The task is to find the strain along [001] under uniaxial stress at which the band gap of NaLi2F3 (I4/mmm) reaches 7.291 eV, within 0.007 eV. We answer this with PBE calculations in CP2K 2026.2. The available settings are -2, -1, 0, +1 and +2 %. Nothing in between can be computed.

Our starting point is +2 %, with a result of 7.234 eV.
The first run used the setting at one end of the range, and its result was too low. That leaves only the settings on one side, so the next run uses 0 %, which gives 7.310 eV.
The target lies between the results at 0 % and +2 %, so we try +1 %, which lies in between. It gives 7.276 eV.
No available setting hits the target. The settings 0 % and +1 % are neighbours, and 7.291 eV falls between their results without either coming close enough. The best we have is +1 %, which gives 7.276 eV. Interpolating linearly between them, the target would be reached at about +0.6 %.